Screening films that contain niobium for density of states near the Fermi level

Problem: find one of 15 films that contain niobium with a density of states near the Fermi level of 0.355 states/eV per atom, allowing 0.020 states/eV per atom. Calculations use PBE in Quantum ESPRESSO, one candidate at a time.

Earlier calculations give the following values of mean nearest-neighbour distance for the candidates.

```
candidate        crystal structure                     film  mean nearest-neighbour distance (Å)
NbGe2(0001)                 P6_222                    9.1 Å                                2.641
TaNbC2(0001)                     –   9 Å, Ta at the surface                                2.100
TaNb3C2(10-10)                   –  11 Å, Ta at the surface                                2.159
HfNbO4(001)                 P2_1/c                    5.3 Å                                1.940
NbAl2Ru3(10-10)              P-3m1                    7.5 Å                                2.575
NbN(11-20)                 WC type                   14.8 Å                                2.189
NbPd2MoSi2(100)             Pmn2_1                    7.4 Å                                2.450
NbIrGe(010)                   Pnma                    7.8 Å                                2.520
Nb3CN2(11-20)                P-6m2                    7.5 Å                                2.139
ZrHfNbN3(100)               P2_1/m                   11.2 Å                                2.147
NbP(11-20)                 WC type                    8.3 Å                                2.493
TiNb3C2(10-10)                   –  11 Å, Ti at the surface                                2.151
TaNb3(110)                   Fm-3m                    9.4 Å                                2.771
NbW2Mo3(010)                  Amm2                    9.0 Å                                2.695
Ta2NbGe6(001)                 C222                   20.4 Å                                2.639
```

Among films that contain niobium, a larger mean nearest-neighbour distance mostly goes with a higher density of states near the Fermi level, according to earlier results. The search uses this rule.

1. The first run concerns NbW2Mo3(010) and gives 0.764 states/eV per atom.
2. The result exceeds the target. We therefore choose NbN(11-20), whose mean nearest-neighbour distance is smaller (2.189 Å), and obtain 0.357 states/eV per atom.

This crystal is the one sought, and the search ends.